Among 8 crystals of 5 elements, one is to be found whose minimum direct gap equals 0.99 eV within a tolerance of 0.07 eV. The candidates are calculated one after another, with PW91 in SIESTA. The table below lists the volume per atom of the candidates, taken from earlier calculations.

| candidate | volume per atom (Å³) |
|---|---|
| Rb2Ti2Cu2PN3 (Fmm2) | 19.1 |
| SrHfTiSnO6 (Pmm2) | 13.7 |
| SrHfTiPbO6 (Pmm2) | 13.6 |
| SrCaHfTiO6 (Pmm2) | 13.3 |
| BaSrHfTiO6 (Pmm2) | 13.7 |
| MgScGaSnN4 (Pm) | 14.0 |
| Rb2Ti2Au2PN3 (Fmm2) | 24.6 |
| Al2GaInSbAs3 (P2_1) | 26.7 |

The selection is guided by earlier results for crystals of 5 elements, in which a larger volume per atom mostly accompanies a smaller minimum direct gap.

1. A first calculation is made for SrCaHfTiO6, giving 2.81 eV.
2. A value above the target calls for a crystal with a larger volume per atom. The choice falls on Rb2Ti2Au2PN3 (24.6 Å³), which yields 0.95 eV.

This result is within the tolerance of the target, so the search among the crystals is complete.